### Which of the single layers has the wanted electron affinity?

We have 11 single layers and want one with an electron affinity of 4.38 eV, within 0.06 eV. The electron affinity is calculated for one candidate at a time, with r2SCAN using GPAW. The crystal structures were relaxed beforehand with r2SCAN+D3(BJ), a different method from the one used for these values.

We begin with what is already known. Earlier calculations provide the band gap for every candidate, and these values are collected here.

| candidate | band gap (eV) |
|---|---|
| CdCl2 | 4.7 |
| NbSeSBr2 | 1.5 |
| CdH2O2 | 2.9 |
| GaSe | 2.6 |
| Pt2SnSe4S2 | 1.9 |
| GaTe | 1.9 |
| InSe | 2.0 |
| PtSnS4 | 1.4 |
| SbI3 | 2.5 |
| SnSe2 | 1.1 |
| InTe | 2.0 |

The choice is guided by earlier results for single layers. In these, a larger band gap mostly comes with a smaller electron affinity.

The first candidate is PtSnS4, with an electron affinity of 4.95 eV. Too high. InSe, with a larger band gap of 2.0 eV, comes next. It yields 4.21 eV. As the value falls short of the target, a crystal with a smaller band gap is chosen next. This is Pt2SnSe4S2, at 1.9 eV, and the result is 4.34 eV. Since the result lies within the tolerance of the target, this is the crystal we were searching for.